**Tuning the volume per atom of Nb2AsP (Imm2) by biaxial strain in the (001) plane**

To pin down the biaxial strain in the (001) plane at which Nb2AsP (Imm2) had a volume per atom of 16.20 Å³, within 0.02 Å³, a series of PBEsol runs was made in GPAW. Only a fixed set of settings was available for the simulations: -0.8, 0, +0.8 and +1.6 %.

At 0 %, the starting point, the result was 16.33 Å³. The value so far was too high. Since stretching a crystal usually gives it more volume, the next run used −0.8 %, which gave 16.20 Å³. The value was within the tolerance of the target, which ended the search after two runs.